# Effective hole mass of crystals that contain silicon: search for a target value

Among 13 crystals that contain silicon, one with an effective hole mass of 1.597 mₑ (tolerance 0.060 mₑ) is sought. Each candidate is calculated in turn at the PBE level in SIESTA 5.4.2. The calculations were performed on structures previously relaxed with PBEsol.

Values of band gap for each candidate, from earlier calculations, are listed below.

```
candidate   structure  band gap (eV)
Hf2SiGeO8        Immm            1.5
ZrHf2Si3N8         P1            2.6
Si3P4            P31c            0.7
HfSi4C5          P3m1            1.2
Si7Ge8Sn           Pm            0.3
SiGe5N8          R-3m            2.2
SiGe2SnO8          Pm            1.5
Si5SnC6            Cm            0.9
HfSi2SnO8        Pmmm            1.9
ZrHfSiGeO8       Imm2            1.4
CaLi2SiO4       I-42m            5.5
HfSiO4           P2_1            2.8
HfSiSn2O8        Pmmm            1.5
```

Earlier results for crystals that contain silicon show that those with a larger band gap mostly have a larger effective hole mass. This guides the choice of candidates. The search starts with SiGe2SnO8, which gives 1.396 mₑ. Too low. Moving to a larger band gap, the next run is HfSi2SnO8 (band gap 1.9 eV), with a result of 1.565 mₑ. With this result the target of 1.597 mₑ is met. This is the crystal sought.